The goal is a crystal with a lattice parameter a of 6.3128 Å. A deviation of up to 0.0900 Å is accepted. There are 11 crystals with the zinc-blende structure to choose from. We calculate them one by one with r2SCAN in GPAW.

The known mean atomic mass of the candidates is as follows.

| candidate | mean atomic mass (u) |
|---|---|
| InSb | 118.3 |
| YTe | 108.3 |
| GaSb | 95.7 |
| TiN | 30.9 |
| InI | 120.9 |
| GaSi | 48.9 |
| NbC | 52.5 |
| GaBi | 139.4 |
| RuSi | 64.6 |
| NbN | 53.5 |
| WN | 98.9 |

The choice follows a trend seen in earlier results for crystals with the zinc-blende structure. Those with a higher mean atomic mass mostly have a larger lattice parameter a. The search begins with GaSb, which gives a lattice parameter a of 6.1224 Å. Too low. The next candidate should have a higher mean atomic mass. WN, at 98.9 u, gives 4.6322 Å. This result goes the wrong way. By the rule of thumb, WN should have come closer. Clearly the mean atomic mass is not the only factor. The search continues. Since the result is too low, GaBi comes next. Its mean atomic mass of 139.4 u is higher. The calculation gives 6.3427 Å. This is the crystal that was looked for. The search took three runs.